We determine the biaxial strain in the (010) plane at which Cu5AgPt2 (Cmmm) attains a strain normal to the plane of -1.2 % to within 0.2 %, using EAM in LAMMPS 22 Jul 2025. Runs can be carried out only at -1.5, -0.75, +0.75 and +1.5 %, with no intermediate settings.

A first calculation at -1.5 % returns 2.4 %. The value obtained so far is too high. It is known that a crystal that is stretched in a plane usually gets thinner across it, so the search moves to -0.75 % and obtains 1.2 %. Drawing a straight line through the last two results points to about +0.75 %. The run at +0.75 %, closest to this, gives -1.1 %. This lies within the tolerance, and the search ends after three runs.

The runs, in the order carried out, are collected in the following table.

| strain (%) | normal strain (%) |
|---|---|
| -1.5 | 2.4 |
| -0.75 | 1.2 |
| 0.75 | -1.1 |